Biaxial strain in the (001) plane and the strain normal to the plane of W2Mo2TeSe7 (Pm)

Calculations with GFN1-xTB in tblite show at which biaxial strain in the (001) plane the strain normal to the plane of W2Mo2TeSe7 (Pm) comes to −0.643 %, within 0.060 %. Only the settings -2, -1, +1 and +2 % are available for runs.

We start at −2 %. The result is 0.663 %. The value so far is too high. It is known that a crystal that is stretched in a plane usually gets thinner across it. The next run therefore used −1 % and gave 0.327 %. The last two runs define a straight line. It meets the target near +1.9 %. The nearest setting we can use is +2 %, which gives −0.633 %. This is within the tolerance, and the search ends.